# Dependence of the ionisation energy of BP (zinc blende) on thickness of a film with (110) faces

At which thickness of a film with (110) faces does BP (zinc blende) reach an ionisation energy of 5.645 eV, within 0.010 eV? This is determined by calculations with PBE+D3(BJ) in CP2K. Before the property calculations, each structure was relaxed with PBEsol. Calculations are available only at 6.4, 8, 9.6 and 11.2 Å.

Run 1: 11.2 Å, result 5.620 eV. After the first run, at a boundary setting, the value fell short of the target. The search continues on the one remaining side with 9.6 Å, which yields 5.645 eV. This is within the tolerance, and the search ends.